Searching crystals of space group I4_1md for a target longitudinal speed of sound

Among 11 crystals of space group I4_1md, we want one whose longitudinal speed of sound is 5.541 km/s, within 0.100 km/s. The longitudinal speed of sound is calculated for each candidate in turn, with PET-OMAD-S in UPET.

For each candidate, the mean nearest-neighbour distance from earlier calculations is listed below.

| candidate | mean nearest-neighbour distance (Å) |
|---|---|
| HfGeO4 | 1.913 |
| SrPdTe | 2.878 |
| LaAlGe | 2.731 |
| MoP | 2.438 |
| HfSnO4 | 2.068 |
| CaPdTe | 2.798 |
| NbP | 2.519 |
| BaPdTe | 2.957 |
| TaP | 2.510 |
| WP | 2.445 |
| TaAs | 2.596 |

Within crystals of space group I4_1md, the longitudinal speed of sound is mostly lower when the mean nearest-neighbour distance is larger, based on earlier results. We lean on that here.

We start with HfSnO4. Its longitudinal speed of sound is 6.045 km/s. Since the value is too high, we try MoP, which has a larger mean nearest-neighbour distance of 2.438 Å. Result: 6.760 km/s. The result for MoP moved away from the target, against the rule of thumb, so mean nearest-neighbour distance is clearly not the whole story. We carry on. Since the value is too high, we try LaAlGe, which has a larger mean nearest-neighbour distance of 2.731 Å. Result: 4.713 km/s. A straight line through the last two results puts the target at a mean nearest-neighbour distance of about 2.612 Å. Of the crystals left, TaAs comes nearest, at 2.596 Å, and it gives 4.919 km/s. Below target, so on to TaP, where the mean nearest-neighbour distance is smaller (2.510 Å). It gives 5.519 km/s. This is the crystal we were looking for, so the search stops after five runs.